# Entropy at 298 K of crystals of space group Pm-3m: search for a target value

Calculations with PBEsol in VASP determine the entropy at 298 K of 11 crystals of space group Pm-3m, one at a time, until one comes to 49.9 J/(K·mol of atoms), within 1.0 J/(K·mol of atoms). For each candidate, the mean nearest-neighbour distance is known from earlier calculations:

<table>
<tr><th>candidate</th><th>mean nearest-neighbour distance (Å)</th></tr>
<tr><td>YTi3N4</td><td>2.19</td></tr>
<tr><td>K4HF3</td><td>2.68</td></tr>
<tr><td>RbK3Cl4</td><td>3.17</td></tr>
<tr><td>ScRh3B</td><td>2.20</td></tr>
<tr><td>LaSc3P4</td><td>2.74</td></tr>
<tr><td>Li8TeS3</td><td>2.52</td></tr>
<tr><td>ZrTi3N4</td><td>2.16</td></tr>
<tr><td>Ba3SrTe4</td><td>3.44</td></tr>
<tr><td>Y4As3P</td><td>2.86</td></tr>
<tr><td>Mg3CdO4</td><td>2.20</td></tr>
<tr><td>CoNi3Si8</td><td>2.31</td></tr>
</table>

Among crystals of space group Pm-3m, a larger mean nearest-neighbour distance has mostly gone with a higher entropy at 298 K in earlier results. The search uses this to pick the next candidate.

The first candidate is LaSc3P4, with an entropy at 298 K of 27.0 J/(K·mol of atoms). The result falls short of the target. Ba3SrTe4, whose mean nearest-neighbour distance is larger at 3.44 Å, follows and gives 49.3 J/(K·mol of atoms). The crystal matches the target of 49.9 J/(K·mol of atoms). The search ends after two runs.